# Finding the biaxial strain in the (100) plane at which ZrNbSiGe (Pmmm) reaches a given Fermi velocity

We want to find the biaxial strain in the (100) plane that brings the Fermi velocity of ZrNbSiGe (Pmmm) to 5.154 ×10⁵ m/s, with a tolerance of 0.008 ×10⁵ m/s, using PBEsol calculations in GPAW. We are restricted to the settings -1, -0.5, 0, +0.5 and +1 %, and no other runs can be performed.

The first run, at 0 %, gives 5.221 ×10⁵ m/s. This is too high, and a single run does not tell us which way to go, so we make a second run at -1 %. It gives 5.158 ×10⁵ m/s. The result is within the tolerance of the target, so we stop here, having made two runs.